This section describes how I searched 12 single layers for an ionisation energy of 5.163 eV (within 0.100 eV), computing the ionisation energy for each candidate in turn with r2SCAN in GPAW.

Each candidate's band gap was already available from earlier calculations. I list them here.

```
candidate     band gap (eV)
GaAs                   0.64
HfSn3Se2S6             0.84
GeO                    2.65
Hf2TeSe2S              0.47
Hf3Te2Se3S             0.40
CaMg4ZnCl12            5.57
CdGeBr6                1.88
Cr2AsPS8               0.85
CdBi2Te4               1.07
Zn3SiPb2Cl18           1.88
MnBi2Te4               1.06
TiSnS4                 0.41
```

To choose among the candidates, I relied on earlier results for single layers: in these, the ionisation energy is mostly higher where the band gap is larger. For the first candidate, TiSnS4, the calculation gives 6.750 eV. The value is above the target. Moving to a smaller band gap, I calculated Hf3Te2Se3S, whose band gap is 0.40 eV, and found 5.143 eV. The search therefore ends here, with this crystal as the one sought.